To establish the biaxial strain in the (0001) plane at which the lattice thermal conductivity at 300 K of InAlN2 (R3m) equaled 92.30 W/(m K) to within 1.00 W/(m K), a series of PBEsol calculations was run in VASP 6.6.1. Only the settings -1.6, -0.8, 0, +0.8 and +1.6 % were available for the calculations.

The search began at 0 %, which gave 79.78 W/(m K).

The first value was too low. To find the direction of change, a run at +0.8 % was added, yielding 72.86 W/(m K).

A linear estimate from the last two runs placed the target near -1.45 %. The run at -1.6 %, the closest available setting, yielded 92.52 W/(m K).

This value fell within the tolerance, so the search was concluded after three runs.